At which share of Cd replaced by Hg does the lattice parameter a of CdO (rock salt) come to 4.721 Å, to within 0.008 Å? We answer this question with r2SCAN calculations in VASP. Runs may be carried out at 0, 25, 50, 75 and 100 %, and at no other settings.

A first calculation at 100 % gives a value of 4.875 Å. The first run was made at the extreme setting, and the value obtained is too high. Only settings on one side remain, so 50 % is taken next. It gives 4.805 Å. The change was in the right sense but too small. The next run is therefore made further on, at 25 %, and gives 4.766 Å. Since the last step moved toward the target without reaching it, we continue to 0 %, where the result is 4.724 Å. This agrees with the target within the tolerance, and the search concludes.